Screening crystals that contain silicon by elastic constant C44

There are 14 candidates, all crystals that contain silicon. The goal is an elastic constant C44 of 87 GPa, with a tolerance of 8 GPa. Calculations use rev-vdW-DF2 in CP2K, one crystal at a time. Each candidate has a volume per atom from earlier calculations. These are listed below.

| candidate | volume per atom (Å³) |
|---|---|
| SiC3 (P-4m2) | 8.1 |
| SiSnC2 (P-6m2) | 17.6 |
| Ti2Si (R-3m) | 17.3 |
| Zr2Si (R-3m) | 21.5 |
| Si3N4 (I-43d) | 9.7 |
| SnSiO4 (F-43m) | 22.7 |
| Si3Ge5Pb2 (I-4m2) | 26.2 |
| OsSi (CsCl type) | 12.9 |
| Ta2Si (antifluorite) | 18.3 |
| GeSiC2 (P-6m2) | 15.2 |
| Sc3GaSi (Pm-3m) | 24.1 |
| SiPbC2 (P-6m2) | 18.8 |
| RuSi (CsCl type) | 12.7 |
| SiSn (zinc blende) | 28.1 |

Earlier results for crystals that contain silicon show a trend. Those with a larger volume per atom mostly have a lower elastic constant C44. This guides the choice. Candidate one is SiSn. Result: 45 GPa. The result falls short of the target. So the search moves to a smaller volume per atom, picking Si3Ge5Pb2 (26.2 Å³). The result is 37 GPa. Against expectation, Si3Ge5Pb2 moved the result away from the target. The volume per atom does not explain everything. Since the result is below target, Zr2Si is chosen for its smaller volume per atom of 21.5 Å³. It gives 71 GPa. By a linear estimate, the target lies near a volume per atom of 19.3 Å³. The next candidate is SiPbC2 (18.8 Å³), the closest left. It gives 3 GPa. The rule of thumb fails for SiPbC2. The result moved away from the target. The volume per atom is only a partial guide. Since the value was too low, I went for OsSi, with a smaller volume per atom of 12.9 Å³. It came out at 91 GPa. This is the crystal sought. The search ends.